I looked for the biaxial strain in the (001) plane at which the minimum optical phonon frequency of YTaO4 (P2/c) reaches 103.3 cm⁻¹, within 1.0 cm⁻¹, by calculating it with PBE in VASP. Only -0.8, 0, +0.8 and +1.6 % can be used as settings.

A first run at −0.8 % results in 110.5 cm⁻¹.

First run: an extreme setting, and the value is too high. There is nothing further out in that direction, so the search moves the other way. 0 % gives 108.0 cm⁻¹.

Drawing a straight line through the two most recent results puts the target at roughly +1.50 %. The nearest setting I can use is +1.6 %. It gives 85.8 cm⁻¹.

With the target between the values at 0 % and +1.6 %, I chose +0.8 %, which lies between these settings, and obtained 103.1 cm⁻¹.

This falls within the tolerance, which ends the search after four runs.

Interpolated between the calculated points, the setting for exactly 103.3 cm⁻¹ is roughly +0.767 %.